# Finding the pressure that gives CsGeBr3 (cubic perovskite) the wanted density

Using r2SCAN in the unnamed plane-wave code, we look for the pressure at which the density of CsGeBr3 (cubic perovskite) equals 4.62 g/cm³ to within 0.10 g/cm³. Keep in mind that calculations are available only at -1, 0, 1.8, 4.2, 9, 18, 30, 45 and 60 GPa, so the answer has to be one of these settings.

At 9 GPa, the first calculation yields 5.37 g/cm³. So far the result is too high. Recall that pressure raises the density. Following that, we try -1 GPa next and obtain 4.16 g/cm³. A linear estimate from the last two points puts the target near 2.8 GPa. We take the closest setting, 1.8 GPa, and obtain 4.61 g/cm³. The target is met within the tolerance, and the search is complete.